This section records a search for the thickness of a film with (10-10) faces that brings the band gap of CdS (wurtzite) to 1.46 eV, with a tolerance of 0.02 eV. All runs use PBE in the unnamed plane-wave code. Calculations are available only at the following settings: 7.3, 10.9, 14.5 and 18.1 Å.

A first calculation at 18.1 Å gives 1.30 eV. With the first value too low at an end of the available range, all remaining settings lie on one side of it. Next comes 14.5 Å, at which the result is 1.36 eV. This is closer, but not yet close enough, so 10.9 Å is tried next, further in the same direction. It gives 1.45 eV. This is within the tolerance, and the search ends after three runs.